The mean nearest-neighbour distance of MgS (rock salt) as a function of the share of S replaced by Se

For MgS (rock salt), the mean nearest-neighbour distance depends on the share of S replaced by Se. The aim is a mean nearest-neighbour distance of 2.68 Å, within 0.01 Å. We calculate it with PBE in VASP. Runs are possible at 0, 50, 75 and 100 %, and at no other setting.

At 75 %, the starting point, the value is 2.72 Å. The value is too high, but one run gives no direction. A further run at 0 % is needed. It yields 2.61 Å.

Drawing a straight line through the last two points, we expect the target near 48 %. The run at 50 %, the nearest setting, gives 2.68 Å. That value falls within the tolerance, and the search stops here.